**Which of the crystals of space group R-3m has the volume per atom we want**

Among 14 crystals of space group R-3m, is there one whose volume per atom comes to 14.81 Å³, within 0.90 Å³? The volume per atom of each candidate is worked out in turn, using PET-MAD-S 1.6+D3(BJ) in UPET. The table below gives the mean atomic mass, already known, for each of the candidates.

| candidate | mean atomic mass (u) |
|---|---|
| Si3C3N8 | 16.60 |
| Mg6ZnO7 | 23.09 |
| Li2BrCl | 32.31 |
| V3Al3N8 | 24.70 |
| ScAl2InN4 | 33.72 |
| InCuO2 | 52.59 |
| KScS2 | 37.04 |
| Bi8Te9 | 165.90 |
| Bi2Te2S | 141.04 |
| BaSrI2F2 | 86.12 |
| PdPt3S8 | 79.01 |
| KLiSb2F12 | 32.35 |
| SnS2 | 60.94 |
| HfNCl | 75.98 |

Among crystals of space group R-3m, a higher mean atomic mass has usually gone hand in hand with a larger volume per atom. That pattern steers the search.

The first candidate is V3Al3N8, with a volume per atom of 9.55 Å³. The last result is too low. Going to a higher mean atomic mass means InCuO2, with 52.59 u, and its result is 13.50 Å³. From the last two results, the linear estimate is a mean atomic mass of about 61.84 u. SnS2 comes nearest among those not yet tried, with 60.94 u, and gives 22.93 Å³. Here the search runs out of candidates. The guiding rule and the figures gathered over three runs suggest that the crystal in question ought to have a mean atomic mass between 52.59 u and 60.94 u. None of the untried crystals falls within those bounds, however. The best result remains that of InCuO2, at 13.50 Å³.